# Locating the strain along [001] under uniaxial stress at which LaAlO3 (Imma) reaches the wanted mean nearest-neighbour distance

Task for LaAlO3 (Imma): tune the strain along [001] under uniaxial stress until the mean nearest-neighbour distance hits 2.0227 Å, within 0.0006 Å. All runs use MACE-MPA-0+D3(BJ) in MACE 0.3.16. The only settings we can calculate are -1, 0, +1 and +2 %.

We start at 0 % and get 2.0189 Å. We know that stretching a crystal usually moves its atoms apart. With the value too low, the next setting is +2 %, and it returns 2.0260 Å.

We fit a straight line to the last two runs, which hits the target near +1.1 %. The run at +1 %, closest to that, gives 2.0224 Å. The run at +1 % gives 2.0224 Å, which meets the target of 2.0227 Å. The search takes three runs.